The task was to identify, among 11 crystals of space group I-4, a crystal with a band gap of 2.1 eV ± 0.2 eV. I calculated candidates one by one using HSE06@PBE in GPAW. The crystal structures were relaxed beforehand with PBEsol.

I list the candidates with their mean atomic mass, which was available before the search.

```
candidate   mean atomic mass (u)
Zr2HfSnO8                     51
SbPS4                         47
Zr2HfGeO8                     47
ZrHfSi2O8                     38
Zr2HfSiO8                     43
Ga4InAs5                      77
NaLiGa2Te4                    85
Al4As3PO16                    26
GaInCdSe4                     88
Li2GePbSe4                    76
YGaIn2N4                      56
```

Earlier results for crystals of space group I-4 show that those with a higher mean atomic mass mostly have a smaller band gap. I use this to guide the choice.

I started with Ga4InAs5 and obtained 0.9 eV. Since the value falls short of the target, I took Li2GePbSe4, whose mean atomic mass is lower at 76 u. The result was 1.3 eV. To bring the value up, I picked YGaIn2N4, with a lower mean atomic mass (56 u), and got 2.1 eV. That matches the target of 2.1 eV within the tolerance, so this is the crystal I was after.